Setting the volume per atom of ZrHf (WC type) by varying the biaxial strain in the (0001) plane

For ZrHf (WC type), the biaxial strain in the (0001) plane giving a volume per atom of 22.6 Å³ (within 0.1 Å³) is determined by a series of PBEsol runs in GPAW 26.7.0. Calculations are available for -1, 0, +1 and +2 % only.

At 0 %, the first run yields 22.0 Å³. So far the value is too low. +2 % is tried next, since stretching a crystal usually gives it more volume. It gives 22.6 Å³. With this, the tolerance is satisfied. In total, two runs were made.